To find the biaxial strain in the (001) plane at which FeCo2WP2 (Pmc2_1) has a mean nearest-neighbour distance of 2.1871 Å (within 0.0020 Å), I ran MACE-MPA-0 calculations in MACE. Runs are restricted to the following settings: -4.5, -3, -1.5 and 0 %.

At 0 %, the first calculation gives 2.2293 Å. So far the value is too high. The next setting follows from the fact that stretching a crystal usually moves its atoms apart, which points to -3 %. Its result is 2.2013 Å. From the last two runs, a linear estimate lands at about -4.5 %. At -4.5 %, the closest setting available, the result is 2.1867 Å. That is within the tolerance, so the search stops here.